# Locating the share of In replaced by Y that yields the required lattice parameter a in AlGa3In4N8 (Pm)

This entry records a search for the share of In replaced by Y that brings the lattice parameter a of AlGa3In4N8 (Pm) to 5.7689 Å, with a tolerance of 0.0070 Å. Each run uses LDA in CP2K. Runs can be carried out at 0, 25, 50 and 75 %, and nowhere in between.

Starting at 50 %, the result is 5.8540 Å. This is too high, and a single run does not show which way to move, so a second run is made at 25 %. It gives 5.8343 Å. Still short of the target, though in the right direction. Going further, to 0 %, gives 5.7736 Å. The result is within the tolerance, and no further runs are needed.

For reference, the runs are summarised here in the sequence in which they were made.

\begin{tabular}{lr}
\hline
share replaced (\%) & a (Å) \\
\hline
50 & 5.8540 \\
25 & 5.8343 \\
0 & 5.7736 \\
\hline
\end{tabular}